For LiI (rock salt), the aim is a minimum direct gap of 5.83 eV, within 0.02 eV, and the quantity to be varied is the pressure. The calculations were carried out at the HSE06 level in Quantum ESPRESSO. The calculations start from structures that had been relaxed with PBEsol. Calculations are, however, available only at 0, 1.5, 3 and 6 GPa, so the answer must be drawn from these settings alone.

The calculation at 0 GPa returns 5.47 eV. At the extreme setting tried first, the value came out too low. This leaves only the settings on one side of it, and of these 3 GPa is the next to be tried, yielding 5.84 eV.

The result lies within the tolerance, so no further runs are needed. An interpolation between the calculated points puts the exact value of 5.83 eV at roughly 2.92 GPa.